# Selecting one of the crystals that contain germanium by its minimum direct gap

In this exercise, the minimum direct gap of 13 crystals that contain germanium is calculated candidate by candidate with WC in GPAW, until one is found at 2.43 eV within 0.10 eV. The geometries were not optimized anew: they had been relaxed beforehand with r2SCAN.

The mean atomic mass of each candidate is already known and is listed below.

| candidate | structure | mean atomic mass (u) |
|---|---|---|
| Cu2GePbS4 | I-4 | 66.90 |
| SiGeO4 | P-3m1 | 27.45 |
| SiGeSn2O8 | R3m | 38.84 |
| Ge3TeSeS | P3m1 | 76.09 |
| ScNbSiGeO8 | I-4m2 | 30.55 |
| YNbSiGeO8 | I-4m2 | 34.21 |
| MgGeO3 | Pnma | 28.99 |
| GeSnTeSe | R3m | 99.48 |
| SiGe5N8 | Pm | 35.95 |
| Ge3SnO8 | C2/m | 38.72 |
| Zr2TiGeO8 | Cm | 35.91 |
| Si2GePbO8 | P3 | 38.67 |
| SiGeAs2O | P2_1 | 53.31 |

Since earlier results for crystals that contain germanium show that a higher mean atomic mass mostly accompanies a smaller minimum direct gap, we let the mean atomic mass guide the choice. We begin with Cu2GePbS4, for which the calculation gives 0.99 eV. This is too low, so a crystal with a lower mean atomic mass is taken next: Ge3SnO8, with a mean atomic mass of 38.72 u. It gives 1.27 eV. Since the value is too low, the next candidate should have a lower mean atomic mass. We choose SiGeO4 (27.45 u), which gives 3.95 eV. From a linear estimate based on the last two results, the target should lie at a mean atomic mass of about 33.84 u. The nearest candidate left is YNbSiGeO8 (34.21 u), which gives 3.04 eV. Joining the last two results by a straight line, we expect the target at a mean atomic mass of roughly 38.74 u. Among the candidates left, Si2GePbO8 (38.67 u) is nearest, and its result is 2.02 eV. Assuming a straight-line relation between the last two results, we arrive at a mean atomic mass of about 36.88 u. Taking SiGe5N8, at 35.95 u the nearest remaining, we find 2.48 eV. This crystal is therefore the one sought, and the search ends here.